Can one of 8 crystals that contain zinc reach a band gap of 3.688 eV? A match within 0.080 eV counts. We test candidates one after another with LDA, run in SIESTA. The crystal structures were relaxed beforehand with a different method, PBEsol. One property is known from the start: the mean atomic mass. The table lists it for every candidate.

| candidate | structure | mean atomic mass (u) |
|---|---|---|
| MgZnO2 | I4_1/amd | 30.4 |
| Mn3Zn5Ag2 | P4/mmm | 70.7 |
| ZnCu2SnO4 | P-3m1 | 46.9 |
| ZnCdO2 | P4/mmm | 52.4 |
| MgZnSi2N4 | Pc | 25.2 |
| Mg2ZnCdO4 | C2/m | 36.3 |
| Zn2Cu3O5 | R-3m | 40.1 |
| ZnAl2Te4 | I-4 | 90.0 |

The choice follows a trend seen in earlier results for crystals that contain zinc. In these crystals, the band gap mostly falls as the mean atomic mass rises. A higher mean atomic mass usually means a smaller band gap.

The first candidate is Mg2ZnCdO4. Its band gap comes out at 0.777 eV.

Too low. MgZnSi2N4 has a lower mean atomic mass, namely 25.2 u, so it comes next. It gives 3.723 eV.

MgZnSi2N4 meets the target of 3.688 eV, with 3.723 eV. The search took two runs.